**The lattice parameter a of Si2Ge5C3 (Cm) as a function of pressure**

At which pressure does the lattice parameter a of Si2Ge5C3 (Cm) reach 21.2233 Å, within 0.0200 Å? This is answered here by calculations with PBEsol in GPAW 26.7.0. For reference, the available settings are 0, 4, 8 and 12 GPa, and no others.

The search starts at 4 GPa, with a result of 21.0146 Å. A value that is too low calls for a change of setting, and pressure usually shortens the lattice parameters. The next choice is 0 GPa, with a result of 21.2101 Å. That is close enough to the target of 21.2233 Å, and the search stops here.